# On the biaxial strain in the (0001) plane required for a given volume per atom of Zn2NCl (R3m)

For Zn2NCl (R3m), the biaxial strain in the (0001) plane is sought at which the volume per atom comes to 17.1 Å³, within 0.1 Å³. Each run is a calculation with PBE+D3 in CP2K. The set of settings at which calculations were possible is limited to -2, -1, 0, +1 and +2 %.

At 0 %, the initial run yields 16.9 Å³. At this stage the result is too low. It is known that stretching a crystal usually gives it more volume, and the search therefore moves to +2 %. This setting gives 17.4 Å³. A straight line through the preceding two runs meets the target at approximately +0.8 %. Since +1 % is the nearest setting available, the calculation is made there, giving 17.1 Å³. Since this agrees with the target of 17.1 Å³ to within the tolerance, the search concludes after three runs.

The complete sequence of runs is given in the table that follows, beginning with the earliest.

```
strain (%)  volume per atom (Å³)
0                           16.9
2                           17.4
1                           17.1
```